Runs with PET-OMat-S in UPET 0.3.1 were made to find the biaxial strain in the (110) plane at which CoCu2SnSe4 (I-42m) had a volume per atom of 22.961 Å³, within 0.040 Å³. The workflow allowed runs at -1.2, 0, +1.2 and +2.4 % and at no other settings.

The first run, at +2.4 %, gave 23.803 Å³. The run left the value too high. As stretching a crystal usually gives it more volume, the setting was moved to +1.2 %, and the result was 23.507 Å³. A linear estimate from the last two runs put the target at about -1.0 %, so the next run was made at the nearest available setting, -1.2 %. It gave 22.947 Å³. The result lay close enough to the target of 22.961 Å³, so the search stopped here.